## Transverse strain of W3MoO12 (Pmm2) as a function of strain along [010] under uniaxial stress

For W3MoO12 (Pmm2), the strain along [010] under uniaxial stress is varied until the transverse strain is within 0.10 % of 0.64 %. The runs use SevenNet-0 in SevenNet. Only the following settings can be computed: -3, -1.5, +1.5 and +3 %.

The search begins at +1.5 %, which gives −0.56 %. The next run uses −3 % and gives 1.15 %. It was chosen because the value so far is too low and a crystal that is stretched in one direction usually shrinks across it. A straight line through the last two runs reaches the target at about −1.7 %. The nearest available setting is −1.5 %, which gives 0.57 %. This is within the tolerance, and the search ends here.

Runs described in this section are collected below in the order they were carried out.

| strain (%) | transverse strain (%) |
|---|---|
| 1.5 | −0.56 |
| −3 | 1.15 |
| −1.5 | 0.57 |